## Protocol: setting the volume per atom of Mo2N (I4_1/amd) through the strain along [100] under uniaxial stress

We look for the strain along [100] under uniaxial stress that brings the volume per atom of Mo2N (I4_1/amd) to 12.369 Å³ within 0.006 Å³, calculating with MACE-MPA-0 in MACE. Within this protocol, a run can be made at each of -0.75, 0, +0.75 and +1.5 %, and at no setting outside this list.

We begin at 0 %, which yields 12.295 Å³.

The value so far is too low. Since stretching a crystal usually gives it more volume, the next run moves to +1.5 %, which gives 12.367 Å³. The deviation from the target is now within the tolerance. The search therefore ends after two runs.